To find which of 13 crystals that contain gallium reaches a band gap of 1.22 eV within 0.10 eV, the candidates are calculated one after another with Quantum ESPRESSO at the PBE level.

Earlier calculations provide the formation energy for every candidate, as summarised below.

\begin{tabular}{lr}
\hline
candidate & formation energy (eV/atom) \\
\hline
Al4GaIn2N7 (Imm2) & -0.7628 \\
Al5GaAs6 (Pmm2) & -0.4634 \\
AlGa2P3O12 (C2) & -2.2724 \\
GaIn5N6 (Pm) & 0.0291 \\
GaIn2AsP2 (Cm) & -0.2502 \\
Ga2AsP (Pmc2\_1) & -0.3715 \\
Ga2In4As4PN (C222) & -0.1545 \\
GaIn3Se5S (P1) & -0.4503 \\
YSc2GaN4 (P4/mmm) & -1.3010 \\
K2GaAuI6 (P4/mmm) & -0.8196 \\
GaSb3As4 (R3m) & 0.0308 \\
YGa2BiO6 (R3) & -2.0431 \\
Ga3InSb4 (Amm2) & -0.1371 \\
\hline
\end{tabular}

The choice of candidates was guided by earlier results for crystals that contain gallium, in which a higher formation energy is mostly accompanied by a smaller band gap. The search starts with GaIn5N6, for which the calculation gives 0.00 eV. The value lies below the target, which points to a candidate whose formation energy is lower. For Al4GaIn2N7, with -0.7628 eV/atom, the result is 1.26 eV. As this result meets the target within the tolerance, this crystal is the one being looked for, and the search was complete after two runs.